Search over pressure for a target band gap of Hg2TeO3 (Pma2)

This search looked for the pressure that brought the band gap of Hg2TeO3 (Pma2) to 2.07 eV, within 0.02 eV, using r2SCAN+D3(BJ) calculations in VASP. No runs were possible at settings other than 0, 0.5, 1, 1.5 and 2 GPa.

The first run, at 0 GPa, gave 2.30 eV. Because the first run had already used an extreme setting and its value was too high, the search could only move in one direction. The next run used 1 GPa, which gave 2.14 eV. A linear estimate from the last two runs put the target at about 1.44 GPa, so the next run was at 1.5 GPa, the closest setting available. It gave 2.06 eV. Since this lay within the tolerance, the search was complete.